Search among crystals of space group P6_3mc for a specified value of the Young's modulus

Which of 13 crystals of space group P6_3mc has a Young's modulus of 432.5 GPa, to within 10.0 GPa, is determined by calculating one candidate after another with PBE in VASP.

Values of mean nearest-neighbour distance from earlier calculations are given below for all candidates.

```
candidate,mean nearest-neighbour distance (Å)
ScGa2N3,1.9937
CaIn2SbP,2.8266
Ga2InAs3,2.5231
SiPbC2,1.9821
GeSiC2,1.9152
HfSiC2,1.9574
MgZnSe2,2.5119
Zn3Te2Se,2.5796
SrIn2SbP,2.8634
CdS,2.5703
ZnO,2.0036
CdO,2.2307
SiC,1.8943
```

The choice of the next candidate was guided by earlier results for crystals of space group P6_3mc, according to which the Young's modulus mostly falls as the mean nearest-neighbour distance rises.

The search is started with SiPbC2, which gives 226.1 GPa. With the result below the target, SiC is selected next for its smaller mean nearest-neighbour distance of 1.8943 Å. This yields 432.3 GPa. This is within the tolerance of the target, 432.5 GPa, and this crystal is therefore identified as the one sought. The search ended after two runs.